Which of 14 crystals that contain cadmium has a minimum direct gap of 2.102 eV, within 0.200 eV? Calculations with G0W0@PBE in VASP 6.6.1 are run for one candidate at a time. The crystal structures were relaxed beforehand with PBEsol. The mean atomic mass is already known for every candidate. The table below lists it.

| candidate | structure | mean atomic mass (u) |
|---|---|---|
| MgZnCdS3 | P3m1 | 49.71 |
| ZnCdSe2 | R3m | 83.93 |
| Zn2CdTe3 | P3m1 | 104.33 |
| BaCdAsF | P4/nmm | 85.92 |
| CdF2 | fluorite | 50.14 |
| Cd3Te2Se | I-4m2 | 111.90 |
| ZnCdSeS | Pmm2 | 72.21 |
| CdTiO3 | Imma | 41.65 |
| LiInCd2Se4 | I-42m | 82.81 |
| Cd2PbSeS2 | P3m1 | 95.85 |
| SrCdF4 | P4/mmm | 46.00 |
| MgZn2CdO4 | Amm2 | 41.43 |
| RbCdF3 | cubic perovskite | 50.97 |
| TiCdAsP | R3m | 66.54 |

In crystals that contain cadmium, the minimum direct gap and the mean atomic mass have mostly varied in opposite directions in earlier results. The search relies on this tendency when choosing candidates.

First, SrCdF4 is examined. Its minimum direct gap is 7.171 eV. The target lies below this value. The next crystal should have a higher mean atomic mass, and Zn2CdTe3, at 104.33 u, is chosen. Its result is 1.666 eV. A linear estimate based on the two most recent results suggests a mean atomic mass of about 99.71 u. The nearest remaining crystal is Cd2PbSeS2, whose mean atomic mass is 95.85 u. It gives 2.051 eV. This is the crystal that was looked for. No further candidate needs to be examined.